Which biaxial strain in its plane gives the wanted film height for Ga2AgSbS5 (single layer)

The film height of Ga2AgSbS5 (single layer) should come to 12.59 Å, within 0.02 Å. The question is which biaxial strain in its plane achieves this. Runs with r2SCAN in GPAW are used to find out. Settings are fixed in advance. They are -1, 0, +1 and +2 %, and runs are possible at these only.

The search starts at +2 %. The result is 12.46 Å. Run one sat at the edge of the available settings. It came out too low. The remaining candidates all lie on one side. Next is 0 %. Its value is 12.70 Å. A straight line through the last two runs reaches the target at about +0.9 %. The nearest available setting is +1 %. It gives 12.58 Å. The target is met. The search ends here, after three runs.